We want the strain along [100] under uniaxial stress at which HfGeSn2O8 (Cmm2) has a mean nearest-neighbour distance of 1.935 Å, with a tolerance of 0.002 Å. Each run is an LDA calculation in VASP. Only the following settings can be used in a run: -3, -1.5, 0, +1.5 and +3 %.

Starting at 0 %, the calculation gives 1.957 Å. The next run uses −3 % and gives 1.936 Å. This choice follows from two facts: the value so far is too high, and stretching a crystal usually moves its atoms apart. This result is within the tolerance, and the search ends after two runs.